One candidate at a time, the minimum direct gap of 10 crystals that contain germanium is calculated with evGW0@r2SCAN in VASP until one comes to 3.53 eV, within 0.20 eV. Structure relaxation was done separately, with r2SCAN, before these calculations.

The mean atomic mass of each candidate is already known and is listed below.

\begin{tabular}{lrr}
\hline
candidate & structure & mean atomic mass (u) \\
\hline
Cu4SiGeS6 & P1 & 45.6 \\
Si3GeO8 & Cmmm & 23.7 \\
TiPtGe & half-Heusler & 105.2 \\
TaIrGe & half-Heusler & 148.6 \\
ZnGeAs2 & I-42d & 72.0 \\
ZrTiGe2O8 & Immm & 34.4 \\
Ge2PN3 & P2\_1 & 36.4 \\
Ba2ZrGeO6 & Fm-3m & 53.5 \\
Hf2GeN4 & P-3m1 & 69.4 \\
Ag4SiGeS6 & P1 & 60.4 \\
\hline
\end{tabular}

In earlier results for crystals that contain germanium, the minimum direct gap is mostly smaller when the mean atomic mass is higher. This is used to choose the next candidate.

1. First calculated: TaIrGe, at 2.35 eV.
2. This is too low, so the next candidate has a lower mean atomic mass: TiPtGe, with 105.2 u. It gives 2.39 eV.
3. Too low. The next choice is ZnGeAs2, whose mean atomic mass is lower at 72.0 u. It yields 1.22 eV.
4. ZnGeAs2 does not follow the rule of thumb: its result moved away from the target. Other factors besides mean atomic mass play a part. To bring the value up, ZrTiGe2O8 is taken next, with a lower mean atomic mass of 34.4 u. It gives 3.51 eV.

This is the crystal sought, and the search ends.